## The strain along [100] under uniaxial stress required for a chosen density in Co2Ni5 (Immm)

Target: a density of 8.86 g/cm³ for Co2Ni5 (Immm), give or take 0.01 g/cm³. The setting to find is the strain along [100] under uniaxial stress. Calculations are done with MEAM in LAMMPS. The available settings are -1, 0, +1 and +2 %. There are no runs at any other setting.

We start at 0 %. That gives 8.89 g/cm³. Current value: too high. The physics says that stretching a crystal usually lowers its density, so the next setting is +1 %, and it yields 8.86 g/cm³. That meets the target of 8.86 g/cm³ within the tolerance, which ends the search.